The aim is to find the pressure at which the volume per atom of KLaHf2O6 (Fm-3m) reaches 12.964 Å³, within 0.040 Å³. This is determined by a series of r2SCAN calculations in VASP. Calculations are available only at the following settings: 0, 3, 6, 9 and 12 GPa.

Starting at 0 GPa, one obtains 13.745 Å³. So far the value is too high. It is known that pressure lowers the volume per atom. The search therefore moves to 6 GPa, and the result is 13.335 Å³. Drawing a straight line through the two most recent points, one expects the target at roughly 11.4 GPa. The run at 12 GPa, the nearest available setting, gives 12.981 Å³. With this result inside the tolerance, the search is complete after three runs.

All runs of this study are tabulated below in the order of their execution.

| pressure (GPa) | volume per atom (Å³) |
|---|---|
| 0 | 13.745 |
| 6 | 13.335 |
| 12 | 12.981 |